We now ask at which pressure the volume per atom of Ti2CS (P6_3/mmc) reaches 11.610 Å³, to within 0.030 Å³, and we answer this with calculations using LDA in VASP 6.6.1. Here the choice is limited: a run can be performed at 0, 2.5, 5 and 10 GPa, and at no other setting.

Our first run is made at 0 GPa and returns 11.868 Å³. So far the result is too high. Physics tells us that pressure lowers the volume per atom, and following that hint we move to 2.5 GPa, where the value comes out at 11.730 Å³. The straight line through the two most recent runs crosses the target at about 4.7 GPa. Taking the closest available setting, 5 GPa, we find 11.600 Å³. This meets the target of 11.610 Å³ within the tolerance, which brings the search to an end.